# The elastic constant C11 of crystals of space group I4_1md: looking for a match

Here we ask which of 10 crystals of space group I4_1md comes within 10 GPa of an elastic constant C11 of 312 GPa. Calculations with r2SCAN in GPAW are run for one candidate after another. Earlier calculations provide the volume per atom of every candidate, as listed here.

| candidate | volume per atom (Å³) |
|---|---|
| TaS | 15.4 |
| LaAlGe | 23.6 |
| Ga2TeSe2 | 29.1 |
| TaAs | 17.4 |
| WP | 14.5 |
| Ga2TeS2 | 26.1 |
| TaP | 15.8 |
| NbS | 15.6 |
| NbP | 16.0 |
| NbAs | 17.6 |

For crystals of space group I4_1md, earlier results point to an opposite trend: a larger volume per atom mostly means a lower elastic constant C11. That trend guides our choice.

First up is Ga2TeSe2. Its elastic constant C11 is 61 GPa. Too low. The next candidate should have a smaller volume per atom, so we pick NbAs, with 17.6 Å³, and get 290 GPa. Drawing a straight line through the last two results, we expect the target near a volume per atom of 16.5 Å³. The closest remaining candidate is NbP, at 16.0 Å³, which gives 343 GPa. Joining the last two results with a straight line points to a volume per atom of about 16.9 Å³. Among the remaining crystals, TaAs is closest with 17.4 Å³. It yields 309 GPa. This is the crystal we were looking for.